The question here is which of 11 crystals that contain bismuth has a minimum direct gap of 1.24 eV, within 0.06 eV. The minimum direct gap is calculated with LDA (VWN) in FLEUR MaX-R8.1, one candidate at a time. The crystal structures had been relaxed beforehand with PBE+D3(BJ).

The following table gives the known mean atomic mass for every candidate.

```
candidate    structure  mean atomic mass (u)
BiSbS3             R3m                    85
CuBiCl4           C2/m                    69
Bi2TeSeS           R3m                   131
Bi4Te3S3           R3m                   131
KBiO2             P4mm                    70
Hg3Bi2S2Cl8       C2/m                    91
NaBiO2            P4mm                    66
LiBiO2            P4mm                    62
BiTeI             P3m1                   154
Bi2Te3            R-3m                   160
LaBiSe2Cl2        P4mm                    96
```

In earlier results for crystals that contain bismuth, the mean atomic mass and the minimum direct gap mostly move in opposite directions, those with a higher mean atomic mass having a smaller minimum direct gap. We follow this trend in choosing.

1. For Bi2TeSeS, the first candidate, the result is 0.69 eV.
2. The result is too low. Following the rule of thumb, we pick LaBiSe2Cl2, which has a lower mean atomic mass of 96 u, and obtain 1.27 eV.

The result agrees with 1.24 eV within the tolerance, so this is the crystal that was sought.